Adjusting biaxial strain in the (0001) plane to reach a target volume per atom for AlB2 (P6/mmm)

This section describes a search for the biaxial strain in the (0001) plane at which the calculated volume per atom of AlB2 (P6/mmm) equals 8.366 Å³ within 0.050 Å³. All runs used PBEsol as implemented in Quantum ESPRESSO. Runs are available at -4.5, -3, -1.5 and 0 % and at no other settings.

The initial setting of -4.5 % results in 7.809 Å³. Because stretching a crystal usually gives it more volume, a result that is too low points towards -3 %. The calculation at that setting gives 8.034 Å³. The change is in the correct direction but too small. A run at 0 %, further along, gives 8.480 Å³. As the target falls between the results for -3 % and 0 %, the next run was placed at -1.5 %. The value obtained is 8.229 Å³. No available setting meets the tolerance. The target, 8.366 Å³, lies between the results for the neighbouring settings -1.5 % and 0 %, of which 0 % comes closer, at 8.480 Å³. Interpolating linearly between them places the target at approximately -0.7 %.